Finding the share of Rh replaced by Ir that gives RhSbSe (P2_13) a chosen formation energy

Using PBEsol in Quantum ESPRESSO 7.5, we will search for the share of Rh replaced by Ir at which the formation energy of RhSbSe (P2_13) comes to -0.534 eV/atom, allowing a deviation of 0.006 eV/atom. For this question, the allowed settings are 0, 25, 50, 75 and 100 %. A run at any other setting is not possible.

The first calculation, at 25 %, gives -0.561 eV/atom. Too low so far. One run is not enough to tell the direction, so the next calculation is at 75 %, giving -0.502 eV/atom. A straight line through the last two runs reaches the target at about 48 %. The nearest available setting is 50 %, which gives -0.532 eV/atom. Here the result matches the target of -0.534 eV/atom within the tolerance, and the search ends.